The target is a lattice parameter c of 4.008 Å for LiAuO (I4/mmm), with a tolerance of 0.040 Å. The setting varied is share of Li replaced by Pb. Each run is a PBE calculation in the unnamed code. No setting other than 0, 8.33, 12.5 and 25 % is open for a run.

Starting at 0 % gives a value of 3.937 Å.

An extreme setting was tried first. The value it gave was too low. Only one direction is left open. With 8.33 %, the value is 4.139 Å. The results for 0 % and 8.33 % lie on either side of 4.008 Å. These two settings are neighbours, so nothing lies between them. Neither is close enough. 0 % comes closest, with 3.937 Å. Interpolating in a straight line gives about 2.9 %.